We want to find the pressure at which the mean nearest-neighbour distance of YScGaN3 (Imm2) reaches 2.1856 Å, within 0.0010 Å. To answer this, we run PBEsol calculations in VASP. Calculations can be run only at the settings 0, 2.5, 5, 7.5 and 10 GPa.

We start with 0 GPa and obtain 2.1928 Å.

The result is too high. Physics helps with the next choice here: pressure usually brings the atoms closer together. Following this, we move to 2.5 GPa, which gives 2.1852 Å.

Since this falls within the tolerance, the search ends after two runs.

Between the runs, a value of exactly 2.1856 Å would be expected at roughly 2.37 GPa.